This search looked for the biaxial strain in the (001) plane that gave BaSrHfTiO6 (P4/nmm) a density of 6.844 g/cm³, within 0.010 g/cm³. The density was calculated with CHGNet 0.3.0, using the chgnet package. Calculations could be done only for the settings -2.25, -1.5, -0.75 and 0 %, and no values between or beyond these were available.

The search began at 0 %, with a result of 6.652 g/cm³. At this point the value was too low. From physics, stretching a crystal usually lowers its density. Following this, -1.5 % was run next and gave 6.781 g/cm³. From a straight line through the two most recent runs, the target lay at about -2.23 %. The next run was made at -2.25 %, the nearest available setting, and gave 6.845 g/cm³. The result was within the tolerance, and the search ended here after three runs.